**Searching among crystals that contain copper for a crystal with a chosen shear modulus**

The aim is to find which of 12 crystals that contain copper has a shear modulus of 26 GPa, within 3 GPa, calculating one candidate at a time with MACE-MPA-0 in MACE 0.3.16.

From earlier calculations, volume per atom is already known for each candidate:

```
candidate,structure,volume per atom (Å³)
Al3CoCu,P3m1,14.106
Li2InCu,F-43m,15.985
V7Cu,Im-3m,13.072
CaGdCuO4,I4mm,12.190
InCuAu2,Pmmm,17.504
Ni2Cu3Ag,Amm2,12.615
RbCuAgBr4,P4_2/mmc,36.221
CoNi2Cu,P3m1,11.130
Na3CuCl4,P-43m,27.776
Cu4Hg2GeSnTe8,Amm2,30.619
NiCu4AgSn2,Amm2,15.023
CdCu2GeSe2S2,C2,22.104
```

Guiding the choice is a rule from earlier results for crystals that contain copper: as volume per atom rises, shear modulus mostly falls. A first calculation on Na3CuCl4 yields 5 GPa. Since the result is too low, CdCu2GeSe2S2 is chosen next for its smaller volume per atom of 22.104 Å³, and it gives 22 GPa. Too low. Next is InCuAu2, whose volume per atom of 17.504 Å³ is smaller, with a result of 17 GPa. This moved away from the target. Clearly volume per atom is not the only factor, as InCuAu2 shows, and the search continues. Since the result is too low, NiCu4AgSn2 is chosen next for its smaller volume per atom of 15.023 Å³, and it gives 32 GPa. Joining the last two results by a straight line gives a volume per atom of about 16.015 Å³. Li2InCu, with 15.985 Å³, is nearest among those left and yields 27 GPa. The search is complete after five runs, since this crystal meets the target.